# Finding the biaxial strain in the (001) plane at which TaCd3 (Cu3Au type) reaches a target in-plane stress

Using VASP 6.6.1 with PBE, we search for the biaxial strain in the (001) plane that gives TaCd3 (Cu3Au type) an in-plane stress of 0.6 GPa, accepting any result within 0.1 GPa of this value. Only the settings -1, -0.5, +0.5 and +1 % are admissible in the runs, which means that the search proceeds over these values alone.

We begin at -1 %, where the calculation yields -1.5 GPa.

As the current result is too low and more stretching needs more tensile stress, the search continues on the side this indicates, with +0.5 %. That run gives 0.6 GPa.

The target of 0.6 GPa is thus met within the tolerance, which concludes the search.